Among 15 crystals of space group P2/m, we look for one whose volume per atom comes to 10.624 Å³ within 0.700 Å³, calculating the volume per atom with PBEsol in VASP for one candidate after another.

The mean atomic mass is already known for every candidate and is listed in the table below.

| candidate | mean atomic mass (u) |
|---|---|
| PtSnSe4 | 104.95 |
| RbYMg4As4 | 57.13 |
| FeReS4 | 61.72 |
| InAu3Bi | 182.94 |
| Sr2ZrHfP4 | 71.11 |
| V6CN5 | 32.31 |
| Zr2TiN3 | 45.39 |
| Zr3SiO8 | 35.81 |
| Ti4Si3Ge | 43.54 |
| Ti2MnMo | 61.66 |
| Na3Cr3GeO8 | 28.37 |
| Al6Cu4IrRu | 59.11 |
| Y3Sc2AlN6 | 38.97 |
| RbYMg4Sb4 | 75.86 |
| Pb3TeSe2 | 151.19 |

Previous calculations on crystals of space group P2/m indicate that the volume per atom is mostly larger where the mean atomic mass is higher. This relation, limited to crystals of space group P2/m, is used to choose the next candidate.

1. A first calculation, for RbYMg4Sb4, gives 29.169 Å³.
2. Since the result exceeds the target, we turn to a lower mean atomic mass and take Na3Cr3GeO8, with 28.37 u, which gives 10.674 Å³.

This meets the target 10.624 Å³ within the tolerance, and the search among the crystals concludes after two runs.